## Screening crystals that contain sulfur for a chosen minimum direct gap

Our goal is to find, among 11 crystals that contain sulfur, a crystal with a minimum direct gap of 3.4 eV, to within 0.1 eV. The minimum direct gap is calculated with PBEsol+D3(BJ) in SIESTA, one candidate at a time. Each candidate's mean nearest-neighbour distance is already known from earlier calculations, and the table collects them:

\begin{tabular}{lr}
\hline
candidate & mean nearest-neighbour distance (Å) \\
\hline
Ga2SeS (Cm) & 2.38 \\
Zn3HgSe2S2 (Pmm2) & 2.38 \\
Ga2SeS (R3m) & 2.40 \\
GaInS2 (R3m) & 2.43 \\
CaCdS2O8 (Amm2) & 1.63 \\
Li4SO (P-43m) & 1.85 \\
CsCu3S2 (C2/m) & 2.44 \\
LiCuS (half-Heusler) & 2.35 \\
SnS2 (Fd-3m) & 2.57 \\
CdS (wurtzite) & 2.51 \\
MgCdS2O8 (Amm2) & 1.61 \\
\hline
\end{tabular}

Earlier results give a useful rule for crystals that contain sulfur: where the mean nearest-neighbour distance is larger, the minimum direct gap is mostly smaller. We let this guide the choice.

The first candidate is LiCuS, which gives 1.2 eV. This is below the target. The next crystal is CaCdS2O8, whose mean nearest-neighbour distance of 1.63 Å is smaller. It gives 4.2 eV. From the last two results, a straight line says we need a mean nearest-neighbour distance of roughly 1.82 Å. Among the remaining crystals, Li4SO is nearest with 1.85 Å. Its result is 3.0 eV. One thing to write down before we move on: this search finished without a hit. The rule we searched by and the numbers so far both point to a mean nearest-neighbour distance between 1.63 Å and 1.85 Å, yet none of the candidates left untried has one in that range. Of everything we ran, Li4SO came closest, at 3.0 eV.